## Biaxial strain in the (10-10) plane required for a target minimum optical phonon frequency in NbP (WC type)

Search over biaxial strain in the (10-10) plane for NbP (WC type). Goal: minimum optical phonon frequency 366.07 cm⁻¹ ± 2.00 cm⁻¹. Each run uses PBEsol in VASP 6.6.1. The available settings are limited to -2.25, -1.5, -0.75 and 0 %.

Starting at 0 %, the calculation gives 345.02 cm⁻¹. The first run used the setting at one end of the range, and its value came out too low. That leaves only the settings on one side, so -1.5 % is tried next. It gives 362.90 cm⁻¹. The step was in the right direction but too small. At -2.25 %, further along, the result is 370.69 cm⁻¹. The search ends without a match. Settings -2.25 % and -1.5 % are adjacent and bracket the target of 366.07 cm⁻¹. Neither result is within tolerance. Closest: -1.5 %, with 362.90 cm⁻¹. A straight line between them gives about -1.81 %.